Question: which of 13 crystals of space group R-3 reaches a minimum direct gap of 3.431 eV, within 0.300 eV? Candidates are taken one by one and calculated with HSE03 in VASP 6.6.1. The crystal structures were relaxed beforehand with PBEsol, a different method from the one used for these values.

Each candidate's mean atomic mass is known beforehand:

| candidate | mean atomic mass (u) |
|---|---|
| Ba2LaTaO6 | 69.05 |
| Ba2TaBiO6 | 76.06 |
| La2ScAlO6 | 44.58 |
| Na2TaNbO6 | 41.58 |
| TaNbAg2O6 | 58.56 |
| SnPb6S7 | 113.31 |
| SnPb6Se7 | 136.76 |
| La2TiZnO6 | 48.71 |
| ScAl3O6 | 22.19 |
| SnPb6Te7 | 161.08 |
| Y2ScAlO6 | 34.57 |
| YAl3O6 | 26.58 |
| MgHfB2O6 | 32.04 |

In previous results for crystals of space group R-3, the minimum direct gap is mostly smaller when the mean atomic mass is higher. That trend guides which candidate to try. For Y2ScAlO6, the first candidate, the result is 5.875 eV. Above the target. Next is Ba2TaBiO6, with a mean atomic mass of 76.06 u, which is higher. The calculation gives 3.398 eV. Since this lies within the tolerance, the search ends with this crystal.